Which biaxial strain in the (100) plane gives HfSeS (P2/m) a band gap of 0.39 eV, within 0.03 eV? Runs with PBE+D3(BJ) in GPAW 26.7.0 settle it. Calculations can be done at -3, -1.5, 0, +1.5 and +3 % and at no other setting.

Starting at -1.5 % gives 0.15 eV. The result is too low, and a single run cannot tell which way to move. At 0 % it is 0.39 eV. This meets the target of 0.39 eV within the tolerance, and the search ends after two runs.